Among 10 films that contain gold, which one has a density of states near the Fermi level of 0.192 states/eV per atom, within 0.020 states/eV per atom? We calculate the density of states near the Fermi level one candidate at a time with r2SCAN in VASP.

Here is the mean nearest-neighbour distance for each candidate, taken from earlier calculations:

```
candidate          crystal structure                     film  mean nearest-neighbour distance (Å)
Au8Pt(001)                    I4/mmm                    4.1 Å                               2.8040
Ga2InAu2(0001)              P6_3/mmc                    6.4 Å                               2.6057
LiAu(0001)                         –  10 Å, Au at the surface                               2.5931
Ga2Au(111)              antifluorite                   14.0 Å                               2.6272
AuW(110)                   CsCl type                   18.1 Å                               2.7489
MgAl2AgAu2(10-10)              P-3m1                   11.6 Å                               2.6390
LaAu2(10-11)                  P6/mmm                   13.5 Å                               2.8837
GaAu(100)                       Pnma                    6.1 Å                               2.6001
LaAu(010)                       Cmcm                   17.0 Å                               3.1413
BeAu(001)                      P2_13                   11.6 Å                               2.3985
```

We lean on earlier results for films that contain gold here, which show that those with a larger mean nearest-neighbour distance mostly also have a higher density of states near the Fermi level.

1. Beginning with LiAu(0001), we get a density of states near the Fermi level of 0.310 states/eV per atom.
2. We're above the target, so we pick BeAu(001), whose mean nearest-neighbour distance of 2.3985 Å is smaller. That gives 0.201 states/eV per atom.

That settles it: this crystal is the one we were looking for.